## Searching crystals that contain caesium for a target minimum direct gap

Target: a minimum direct gap of 1.950 eV, within 0.200 eV. Candidates: 11 crystals that contain caesium. Method: HSE06@PBE in GPAW, one candidate per run. Before these calculations, all structures had been relaxed with PBE.

Known mean atomic masses of the candidates:

```
candidate    structure  mean atomic mass (u)
CsRbSn2Br6      P4/mmm                 93.52
Cs2Ba2I3Cl3       Pmmm                102.75
Cs3Ta2NbO9       P-3m1                 66.50
Cs3SbAsCl9        P3m1                 65.32
CsAgO           I4/mmm                 85.59
CsTlSnF6          P3m1                 63.33
Cs2SnI4Br2        Imm2                116.88
CsPH2O4           P2_1                 28.74
Cs2GaAgCl6       P-3m1                 65.61
Cs2TlBiBr6       Fm-3m                115.86
Cs2RbBr3        I4/mmm                 98.50
```

In earlier results for crystals that contain caesium, those with a higher mean atomic mass mostly have a smaller minimum direct gap. The choice of candidate follows this trend. Candidate one is Cs2Ba2I3Cl3, at 4.694 eV. This is too high, so the next candidate has a higher mean atomic mass: Cs2SnI4Br2, at 116.88 u. It gives 1.248 eV. Linear estimate: a mean atomic mass of about 114.00 u. Nearest remaining candidate: Cs2TlBiBr6, at 115.86 u, giving 2.246 eV. The search closes here. From the results and the rule used to pick candidates, the wanted mean atomic mass lies between 115.86 u and 116.88 u, and none of the untried crystals has a value in that range. Closest so far: Cs2TlBiBr6, with 2.246 eV.